Calculations with PET-OMat-S+D3(BJ) in UPET 0.3.1 are used to find the pressure at which TiHgBi2O6 (P4mm) has a lattice parameter a of 5.262 Å, within 0.005 Å. Runs are restricted to 0, 2, 4 and 6 GPa.

The initial calculation is performed at 0 GPa and yields 5.342 Å. The value obtained so far is too high. Since pressure usually shortens the lattice parameters, 2 GPa was run next, and 5.306 Å was obtained. By linear estimate, the target should be reached at about 4.4 GPa. The next run is therefore made at 4 GPa, which gives 5.273 Å. Since the target was approached but not reached, the next run is made further on, at 6 GPa, giving 5.246 Å. Neither 4 GPa nor 6 GPa gives a result within the tolerance, although the target of 5.262 Å lies between them and no setting exists between the two. The best of them is 4 GPa, at 5.273 Å. A straight line between their results meets 5.262 Å at about 4.8 GPa.

The runs described above are collected in the following table in chronological order.

| pressure (GPa) | a (Å) |
|---|---|
| 0 | 5.342 |
| 2 | 5.306 |
| 4 | 5.273 |
| 6 | 5.246 |